Which of 12 crystals that contain tantalum has a formation energy of -0.8563 eV/atom, within 0.1000 eV/atom? We calculate the formation energy with r2SCAN in VASP, one candidate at a time. We already know the mean nearest-neighbour distance of each candidate from previous calculations. The values are as follows.

| candidate | mean nearest-neighbour distance (Å) |
|---|---|
| Ta3VB4 (Cm) | 2.11 |
| TaNb2VO10 (Cm) | 1.86 |
| Ta3MoC4 (Pm-3m) | 2.22 |
| TaCo2Ru (P4/mmm) | 2.62 |
| TaV2N3 (Cm) | 2.07 |
| Sr2ZrTaO6 (P4/mmm) | 2.20 |
| TaNbMo2As8 (Pm) | 2.58 |
| Ta3NbC2 (P2_1/m) | 2.19 |
| TaSbSe5 (I4mm) | 2.49 |
| Ta4FeTe4Se4 (F-43m) | 2.55 |
| Ta2S5 (Cmmm) | 2.38 |
| TaAlCo6 (P-6m2) | 2.48 |

Earlier results on crystals that contain tantalum point to a trend: where the mean nearest-neighbour distance is larger, the formation energy is mostly higher. This trend guides the choice.

We begin the search with Ta3NbC2 and obtain -0.6989 eV/atom. That is too high, so we turn to a crystal with a smaller mean nearest-neighbour distance: Ta3VB4, with 2.11 Å. It gives -0.8432 eV/atom. We find our crystal in Ta3VB4, with -0.8432 eV/atom, after two runs.